I looked for a crystal with a formation energy of -0.4824 eV/atom, within 0.1000 eV/atom, among 10 crystals of three elements, working through them one at a time with WC in SIESTA. The following table gives the volume per atom of all the candidates, as found in earlier calculations.

```
candidate         volume per atom (Å³)
GeSnSe2 (R-3m)                  24.564
ZrHf2C3 (I4/mmm)                12.471
Mg3ZnO4 (R-3m)                   9.554
GaInS3 (Cc)                     23.478
KScO2 (R-3m)                    13.478
Hf2N2O (I4/mmm)                 17.137
SrSnPb2 (P4/mmm)                30.000
W2MoSe9 (Cmmm)                  32.129
TaNbSb4 (P2/c)                  22.647
Ga5Sb2As3 (Imm2)                25.387
```

Since earlier results for crystals of three elements show that a larger volume per atom mostly comes with a higher formation energy, I let this guide the choice.

1. For Mg3ZnO4, the first one I calculated, the result was -2.6339 eV/atom.
2. Being too low, the result pointed to a crystal with a larger volume per atom. That was GaInS3, at 23.478 Å³, with a result of -0.7024 eV/atom.
3. A linear estimate from the last two results gives a volume per atom of roughly 25.064 Å³, so I took Ga5Sb2As3, the nearest of those left at 25.387 Å³, and got -0.2257 eV/atom.
4. The last two results, joined by a straight line, point to a volume per atom of about 24.359 Å³. Among the remaining crystals GeSnSe2 is closest, with 24.564 Å³, and it gave -0.4006 eV/atom.

That matches -0.4824 eV/atom, so this crystal is the one the search was after.